## Sc12MnCoTe4 (P-62m): finding the pressure that gives a chosen lattice parameter a

This section determines the pressure at which Sc12MnCoTe4 (P-62m) attains a lattice parameter a of 7.48 Å, with a tolerance of 0.01 Å. All runs use PBEsol in VASP. The settings open to calculation are 0, 2, 4, 6 and 8 GPa.

Starting at 0 GPa, we obtain 7.62 Å. At this stage the value is too high. Because pressure usually shortens the lattice parameters, the search moves to 2 GPa. The result is 7.57 Å. A linear estimate from the last two runs puts the target near 5.6 GPa. We run at 6 GPa, the closest available setting, and obtain 7.47 Å. The result falls within the tolerance around the target. The search is complete after three runs.

The complete sequence of runs is given in the table that follows. Each row corresponds to one run, in chronological order.

```
pressure (GPa)  a (Å)
0                7.62
2                7.57
6                7.47
```